### Ionisation energy screening of films with (100) faces

We calculate the ionisation energy of 12 films with (100) faces one by one with PBEsol in the unnamed code until one lands within 0.1 eV of 6.2 eV. For each candidate, the band gap is known from earlier calculations and appears in the following table.

```
candidate        crystal structure    film  band gap (eV)
FeAsSe(100)                 P2_1/c  10.7 Å          0.191
Ba2SrS3(100)                  Immm  11.0 Å          1.671
Sc2O3(100)                    C2/m  11.3 Å          3.723
ZnBeGeSnP4(100)                I-4  13.5 Å          0.160
Mg2ZnCd2S5(100)               Imm2   6.0 Å          2.051
ZrTiO4(100)                  I-4m2   9.7 Å          2.397
HfSnO4(100)                   Cmmm  10.2 Å          1.169
CdHgS2(100)                 Pna2_1   3.6 Å          1.404
InAgS2(100)                 Pna2_1  10.5 Å          0.815
Ga2In3As5(100)                Imm2   8.4 Å          1.000
PbClF(100)                  P4/nmm   6.1 Å          3.280
Ag2HgGeSe4(100)              I-42m   5.9 Å          1.132
```

Earlier results show a trend within films with (100) faces. A larger band gap mostly comes with a higher ionisation energy, which points to the next candidate.

Starting with Sc2O3(100), we obtain 6.5 eV. That is too high, so the next candidate has a smaller band gap: PbClF(100), at 3.280 eV. It gives 6.3 eV. This crystal satisfies the target of 6.2 eV within the tolerance, and the search closes after two runs.